# The volume per atom of Ni2Pt2SiGe3 (Pm) as we varied the strain along [010] under uniaxial stress

We used CP2K 2026.2 with PBEsol to work out which strain along [010] under uniaxial stress gave Ni2Pt2SiGe3 (Pm) a volume per atom of 14.743 Å³, allowing 0.008 Å³ either way. Only the settings 0, +1.2, +2.4 and +3.6 % are admissible for the calculations.

We started at +2.4 % and got 14.769 Å³. At this point the value was too high. We knew that stretching a crystal usually gives it more volume, so we moved to +1.2 %, which gave 14.729 Å³. In the end no setting worked. The target of 14.743 Å³ lay between the results for +1.2 % and +2.4 %, which were neighbours, but neither result fell within the tolerance. The closer one was +1.2 %, with 14.729 Å³. A straight line between the two results reached the target at about +1.6 %.